This entry finds the pressure at which the volume per atom of W2MoSi6 (C222) reaches 12.791 Å³, within 0.030 Å³. Calculations with PBEsol in VASP 6.6.1 supply each value. Only the settings 0, 2.5, 5 and 10 GPa are available for this search.

The search begins at 0 GPa, which yields 13.297 Å³. The current value is too high. It is known that pressure lowers the volume per atom. This points the search to 5 GPa, and the run there gives 13.023 Å³. By a linear estimate from the last two runs, the target lies at about 9.2 GPa. At the nearest setting, 10 GPa, the result is 12.777 Å³. This lies within the tolerance, so the search stops here.